The mean nearest-neighbour distance of NiCu2 (fluorite) is to be brought to 2.3609 Å, with a tolerance of 0.0006 Å, by varying the thickness of a film with (111) faces. All values are obtained from PBE calculations in GPAW 26.7.0. It is assumed that runs are possible at 9.5, 12.7, 15.9 and 19 Å and at no other settings.

The first run, at 12.7 Å, gives 2.3527 Å.

As the result lies too low and one run gives no direction, a second calculation is carried out at 19 Å. It yields 2.3613 Å.

This value is accepted, as it lies within the tolerance of the target.